Which of 11 crystals of three elements has a band gap of 5.318 eV, within 0.100 eV? We calculate the band gap of one candidate at a time with GLLB-SC in GPAW 26.7.0. We take the structures as relaxed with PBEsol and do not relax them again.

We already know the mean atomic mass for all candidates. Here are the values.

```
candidate         mean atomic mass (u)
ZrHfSe4 (P2_1/m)                 97.60
SrZrN2 (R-3m)                    51.71
ZrHf3S8 (I-42m)                  73.60
ZnSiN2 (Pna2_1)                  30.37
Tl2ICl (Amm2)                   142.78
Al2SbAs (P-4m2)                  62.66
Mg3CdS4 (P-43m)                  39.20
Zr3Ge3N8 (R-3m)                  43.12
SnSiO4 (P-42_1m)                 35.13
GaHO2 (Pmn2_1)                   25.68
Ga5As3P2 (Cm)                    63.53
```

Earlier data on crystals of three elements suggest that the mean atomic mass and the band gap move apart: a higher mean atomic mass mostly comes with a smaller band gap. The choice of candidates follows this.

SrZrN2 goes first, with a band gap of 1.716 eV. Since the value lies below the target, we choose GaHO2 for its lower mean atomic mass, 25.68 u. Its result is 5.743 eV. A straight line through the last two results puts the target at a mean atomic mass of about 28.43 u. Of the remaining candidates, ZnSiN2 comes nearest with 30.37 u, and it gives 5.309 eV. This crystal fits the target, and the search finishes after three runs.